Target: a mean nearest-neighbour distance of 2.53 Å (tolerance 0.01 Å) for Cd4TeSeS2 (Pm), to be reached by adjusting the share of Cd replaced by Mg. Method PET-MAD-S 1.6+D3(BJ), code UPET 0.3.1. No settings other than 0, 12.5, 50, 87.5 and 100 % can be run.

Starting at 12.5 % gives 2.57 Å. This is above the target. One run does not show which way to go, so a second run is made at 0 %. It gives 2.58 Å. A linear estimate from the last two runs puts the target near 62 %. The next run is at 50 %, the closest setting available, and gives 2.53 Å. This matches the target within tolerance. Three runs in total.